Among 11 crystals that contain zinc, we look for one with an effective hole mass of 0.377 mₑ, within 0.009 mₑ, calculating the effective hole mass with RPBE in GPAW 26.7.0 for one candidate at a time. We start from the band gap values of the candidates, which earlier calculations have already provided.

```
candidate	band gap (eV)
LiZnAs (half-Heusler)	0.477
CdZnS2 (P-4m2)	1.427
Zn3TeSeS (P3m1)	0.412
MgZnTe2 (P-4m2)	1.517
LiZnP (half-Heusler)	1.421
ZnTe (zinc blende)	1.065
Li2Zn2AsP (P-4m2)	0.900
Li4Zn4As3P (P-43m)	0.691
Li4Zn4AsP3 (P-43m)	1.116
Mg3ZnTe4 (P-43m)	1.855
MgZn3Te4 (P-43m)	1.257
```

Earlier work on crystals that contain zinc shows that their band gap and effective hole mass mostly rise together: a larger band gap tends to mean a larger effective hole mass. This informs our choice.

For Li4Zn4As3P, the first candidate, we obtain 0.132 mₑ. Since the value is too low, the next candidate should have a larger band gap. We chose MgZnTe2, with 1.517 eV, and found 0.303 mₑ. The result falls short of the target, which points to a larger band gap. We therefore take Mg3ZnTe4 (1.855 eV) and obtain 0.372 mₑ. This is within the tolerance of the target value, so this crystal is the one we were looking for, found after three runs.